Which of 8 crystals of three elements has an effective electron mass of 0.46 mₑ, within 0.01 mₑ? The effective electron mass is calculated with LDA in ABINIT, one candidate at a time. The calculations start from structures that had been relaxed beforehand with rev-vdW-DF2.

Earlier calculations provide the minimum direct gap for every candidate, as listed in the table.

\begin{tabular}{lrr}
\hline
candidate & structure & minimum direct gap (eV) \\
\hline
WMo3O8 & P-6m2 & 1.3 \\
BaSnO2 & P4/nmm & 2.3 \\
InPO3 & R3m & 1.1 \\
WMo3S8 & P-6m2 & 1.5 \\
WMoTe4 & P-6m2 & 0.9 \\
NaPO3 & R3m & 2.9 \\
AgPO3 & R3m & 1.4 \\
MgSnS2 & P4mm & 1.1 \\
\hline
\end{tabular}

For crystals of three elements, earlier results indicate that the minimum direct gap and the effective electron mass tend to rise together: a larger minimum direct gap mostly means a larger effective electron mass. The choice of candidates follows this.

The first result is that of BaSnO2: 0.88 mₑ.

The result is too high. Turning to a smaller minimum direct gap, the next candidate is WMoTe4 (0.9 eV), which gives 0.46 mₑ.

This matches the target of 0.46 mₑ, so the search stops with this crystal.